Which of 10 crystals that contain magnesium has a band gap of 4.376 eV, within 0.200 eV? We calculate the band gap one candidate at a time with HSE06@PBE in GPAW 26.7.0. Geometries come from an earlier relaxation with r2SCAN. The table gives the known mean atomic mass of every candidate.

```
candidate      structure  mean atomic mass (u)
Mg4ZnSe2S3          Imm2                  41.7
Mg2SiO4             Pnma                  20.1
MgTaNbO6         P-42_1m                  43.8
Mg6ZnCdS8            P-1                  36.3
Mg2Zn2Te3S          Pmm2                  74.3
Mg2SiGeSn2O10         Cm                  34.2
MgZnCdO3          Cmc2_1                  41.7
MgSi2SnO6           C2/c                  29.5
MgZnO2              Pmm2                  30.4
K2MgF4            I4/mmm                  25.5
```

Earlier results show that crystals that contain magnesium with a higher mean atomic mass mostly have a smaller band gap. The selection follows this trend.

We start with K2MgF4, whose band gap comes out as 8.909 eV. Too high. A higher mean atomic mass is needed, so MgTaNbO6 (mean atomic mass 43.8 u) is calculated, giving 4.339 eV. With this result, the crystal matching 4.376 eV is found.